Finding a crystal with a given minimum direct gap among crystals of space group P2/m

This section identifies which of 10 crystals of space group P2/m has a minimum direct gap of 2.476 eV, within 0.090 eV. We calculated candidates one by one with PBE in VASP. The crystal structures had been relaxed beforehand with PBEsol.

The known mean atomic mass of every candidate is listed below.

```
candidate   mean atomic mass (u)
BaSrP4O12                     30
Zr3TiO8                       37
Hf3SiO8                       58
Si2GeSnO8                     31
BaCaMg4Bi4                   111
NaLaCd4P4                     74
InAg7O4                       78
BaCaMg4As4                    57
BaCaMg4P4                     40
BaCaMg4Sb4                    76
```

For crystals of space group P2/m, earlier results show that the minimum direct gap is mostly smaller where the mean atomic mass is higher. The search made use of this.

For BaCaMg4As4, the first candidate, the minimum direct gap is 1.163 eV.

To raise the result, we chose Si2GeSnO8, whose mean atomic mass is lower (31 u). This gives 2.469 eV.

The result lies within the tolerance. This crystal is the one sought for a target of 2.476 eV, found after two runs.